Search among crystals of space group P-3m1 for a prescribed band gap

Among 9 crystals of space group P-3m1, one with a band gap of 0.8 eV, within 0.1 eV, is sought. The band gap is calculated for one candidate at a time at the GLLB-SC level with GPAW. The crystal structures were not relaxed in these calculations but taken from a prior relaxation with rVV10. The candidates are listed below together with their known mean atomic masses.

| candidate | mean atomic mass (u) |
|---|---|
| Sc2Ge2Se5 | 70.0 |
| Ge2As2Te5 | 103.7 |
| WTeSe | 130.1 |
| CdGe2I6 | 113.2 |
| GeSb4Te7 | 121.1 |
| CdGe2Br6 | 81.9 |
| GeBi4Te7 | 150.1 |
| Sc2Ge2S5 | 43.9 |
| Sc2Ge2Te5 | 97.0 |

In previous results for crystals of space group P-3m1, the mean atomic mass and the band gap tend to move in opposite directions, so a higher mean atomic mass is taken to indicate a smaller band gap when candidates are selected.

The first candidate, WTeSe, yields a band gap of 1.1 eV.

Since this result is too high, a crystal with a higher mean atomic mass is selected next: GeBi4Te7, with 150.1 u, which gives 0.8 eV.

The target of 0.8 eV is thus met by this crystal, and no further candidates were examined.